This workflow looks for the share of Cd replaced by Zn that brings the volume per atom of CdTe (rock salt) to 23.5 Å³, allowing a deviation of 0.2 Å³, and answers the question with r2SCAN calculations in VASP 6.6.1. The available settings are 0, 25, 50, 75 and 100 %, and runs at any other setting are not possible.

At 0 %, the starting point, the result is 28.2 Å³. With the starting setting at the edge of what is available and its result above the target, the search can only proceed in one direction. It moves to 50 %, where the calculation returns 26.0 Å³. The value approached the target but did not reach it, so the next run is made further along, at 100 %, giving 23.5 Å³. This meets the target within the allowed tolerance, and the search ends with three runs in total.

All of these runs are collected in the following table, in the sequence in which they were carried out.

| share replaced (%) | volume per atom (Å³) |
|---|---|
| 0 | 28.2 |
| 50 | 26.0 |
| 100 | 23.5 |